Which pressure gives InCuC2O6 (R-3) the wanted lattice parameter c

For InCuC2O6 (R-3), the pressure giving a lattice parameter c of 15.649 Å within 0.030 Å is sought by calculation (PET-OMat-S, UPET 0.3.1). The calculations can be done at 0, 1.5, 3 and 4.5 GPa and at no other settings.

First run at 0 GPa: 16.167 Å.
The value is too high. Pressure usually shortens the lattice parameters, so the search moves to 1.5 GPa, which gives 15.979 Å.
A linear estimate gives about 4.1 GPa. Run at 4.5 GPa, nearest possible: 15.652 Å.
That meets the target 15.649 Å within tolerance. Search stopped after three runs.

For reference, the full sequence of runs is tabulated below.

```
pressure (GPa)	c (Å)
0	16.167
1.5	15.979
4.5	15.652
```